This memo reports a search for the biaxial strain in the (001) plane at which CrAgS2 (C2/m) has an in-plane stress of 1.754 GPa, to within 0.400 GPa. All runs use PBEsol in VASP. Runs are available only at -2.4, -1.2, +1.2 and +2.4 %.

At +2.4 %, the starting point, the result is 3.925 GPa. Current result: too high. It is known that more stretching needs more tensile stress. That points to −1.2 %, which gives −1.938 GPa. The next setting comes from a straight line through the last two runs, which hits the target at roughly +1.1 %. Nearest available is +1.2 %, with 1.977 GPa. That is within tolerance of the target, so the search stops here.